**Determination of the pressure that yields a prescribed lattice parameter a in ZnCdSi (P-6m2)**

Calculations with PBE in VASP are used to find the pressure for which ZnCdSi (P-6m2) attains a lattice parameter a of 4.200 Å, to within 0.005 Å. The settings considered here are restricted to 0, 4, 8 and 12 GPa.

The first run, at 12 GPa, yields 4.106 Å. It is known that pressure usually shortens the lattice parameters. With the current value too low, the calculation was therefore repeated at 4 GPa, which yielded 4.179 Å. A straight line through the last two runs reaches the target at about 1.7 GPa. The nearest available setting, 0 GPa, gives 4.201 Å. With this value, the target of 4.200 Å is met within the tolerance, so the search was ended after three runs.